Which of the 11 crystals of space group Imm2 that contain sulfur has a transverse speed of sound of 2.06 km/s, within 0.04 km/s? To answer this, candidates were calculated one after another with PET-OMAD-S in UPET 0.3.1. Values of mean nearest-neighbour distance for each candidate, taken from earlier calculations, are listed below.

```
candidate   mean nearest-neighbour distance (Å)
Cd5TeSe2S2                                2.584
TaNbCS                                    2.324
Hg3TeSeS                                  2.640
LiIn2BiSeS                                2.574
Zn3TeSeS                                  2.431
Cd2HgSe2S                                 2.586
Cd3TeSeS                                  2.621
MgCd2S3                                   2.470
Zn3Hg2SeS4                                2.385
Zn7Se6S                                   2.405
Cd2HgSeS2                                 2.546
```

In previous work on crystals of space group Imm2 that contain sulfur, crystals with a larger mean nearest-neighbour distance were found for the most part to have a lower transverse speed of sound. This observation informed the order in which candidates were examined. For the first candidate, TaNbCS, the calculation gave 3.75 km/s. The result lies above the target. The next candidate, Cd2HgSe2S, has a larger mean nearest-neighbour distance (2.586 Å) and gave 1.53 km/s. A straight line through the last two results places the target at a mean nearest-neighbour distance of about 2.523 Å. Of the remaining candidates, Cd2HgSeS2 (2.546 Å) comes closest, and it gave 1.57 km/s. The result lies below the target. The next candidate, MgCd2S3, has a smaller mean nearest-neighbour distance (2.470 Å) and gave 2.04 km/s. This crystal thus satisfies the target of 2.06 km/s and concludes the search.